What biaxial strain in the (100) plane gives Co2NiPt (Amm2) the volume per atom we are after

To find the biaxial strain in the (100) plane at which Co2NiPt (Amm2) has a volume per atom of 11.58 Å³ (within 0.05 Å³), I did a series of SevenNet-l3i5 runs with SevenNet 0.13.0. I should mention that I'm limited to -4.5, -3, -1.5 and 0 %, and runs at any other setting aren't possible.

The first run, at 0 %, gave 12.17 Å³. Because stretching a crystal usually gives it more volume, a value that is too high tells you which side of the range to search. I therefore went to -1.5 % and got 11.93 Å³. A straight line through the last two runs reaches the target at about -3.7 %. The nearest available setting is -3 %, which gave 11.69 Å³. Since the value moved towards the target without reaching it, I carried on in the same direction to -4.5 %, which gave 11.43 Å³. None of the available settings gets within the tolerance. The target of 11.58 Å³ sits between the results for -4.5 % and -3 %, adjacent settings, and the better of them is -3 % with 11.69 Å³. A linear interpolation suggests the target would be reached at about -3.6 %.

Below is a summary of each run mentioned above, kept in the order I ran them.

| strain (%) | volume per atom (Å³) |
|---|---|
| 0 | 12.17 |
| -1.5 | 11.93 |
| -3 | 11.69 |
| -4.5 | 11.43 |